## Screening films that contain iron for a wanted net spin moment per atom

Question: which of 16 films that contain iron has a net spin moment per atom of 1.38 μB, within 0.07 μB? The net spin moment per atom is calculated for one candidate at a time, with PBEsol in VASP. Each candidate already has a calculated density of states near the Fermi level. These are:

```
candidate          crystal structure                     film  DOS within 0.2 eV of the Fermi level (states/eV per atom)
Fe2B(101)                     I4/mcm                    4.8 Å                                                       0.83
LaFeSi(100)                   P4/nmm                    4.0 Å                                                       0.45
Fe2Si(11-20)                   P-3m1                    7.8 Å                                                       0.97
FeCo2(001)                      Cmcm                   10.2 Å                                                       1.08
AlGaFe3(10-11)                  R-3m                   12.5 Å                                                       0.75
Fe3Ge(0001)                 P6_3/mmc                    4.2 Å                                                       1.11
Fe2Au3(111)                        –  12 Å, Fe at the surface                                                       1.08
Fe5Ni2(100)                     C2/m                    4.1 Å                                                       1.20
ZrFe2Si2(100)                 I4/mmm                    7.6 Å                                                       0.87
Mn2Fe5Si7(110)                     –  14 Å, Mn at the surface                                                       0.48
FeO(101)                    P4_2/mmc                    9.7 Å                                                       0.77
FeCo2Ni2Pt(001)                    –  10 Å, Fe at the surface                                                       1.05
AlFe(110)                  CsCl type                   10.1 Å                                                       1.01
Fe6SiSn(0001)                      –   8 Å, Si at the surface                                                       0.77
Mn2Fe3Co4Ni6(100)                  –  11 Å, Mn at the surface                                                       1.04
Fe2Ni3As10(001)                    –   9 Å, Fe at the surface                                                       0.56
```

Among films that contain iron, a higher density of states near the Fermi level mostly goes with a larger net spin moment per atom, according to earlier results. The choice follows this.

Starting with FeO(101), the net spin moment per atom comes out at 1.28 μB. To bring the value up, Fe2B(101) is chosen (density of states near the Fermi level 0.83 states/eV per atom, higher). Result: 1.36 μB. Match found. The search ends with this crystal.